## A target density of states near the Fermi level among films with (001) faces that contain molybdenum

The aim is a crystal with a density of states near the Fermi level of 1.08 states/eV per atom, within 0.02 states/eV per atom, chosen from 8 films with (001) faces that contain molybdenum. Candidates are calculated one by one with PBEsol in the unnamed plane-wave code.

Earlier calculations give me the mean nearest-neighbour distance for each candidate, as follows.

```
candidate        crystal structure                     film  mean nearest-neighbour distance (Å)
VFeMoB4(001)                     –   12 Å, V at the surface                                1.941
MoSi2(001)                       –   8 Å, Si at the surface                                2.522
Ta6Mo(001)                    C2/m                   21.7 Å                                2.754
MnCoMoB4(001)                    –  12 Å, Mn at the surface                                1.937
GaMo4S8(001)                 F-43m                   14.5 Å                                2.309
WMo2(001)                     Cmcm                    8.9 Å                                2.653
TiAl4Mo(001)                  C2/m                   12.1 Å                                2.642
CrFe2MoSi4(001)                  –   9 Å, Cr at the surface                                2.349
```

For films with (001) faces that contain molybdenum, I know from earlier results that the density of states near the Fermi level mostly rises with the mean nearest-neighbour distance. Where I need a higher density of states near the Fermi level, I pick a candidate whose mean nearest-neighbour distance is larger. The first candidate is MoSi2(001). It gives 0.53 states/eV per atom. The value falls short, so I look for a larger mean nearest-neighbour distance and pick WMo2(001), at 2.653 Å. Its result is 0.90 states/eV per atom. A straight line through the last two results puts the target at a mean nearest-neighbour distance of about 2.717 Å. Of the crystals left, Ta6Mo(001) comes nearest, at 2.754 Å, and it gives 1.09 states/eV per atom. That meets the target 1.08 states/eV per atom within the tolerance, so the search ends with this crystal.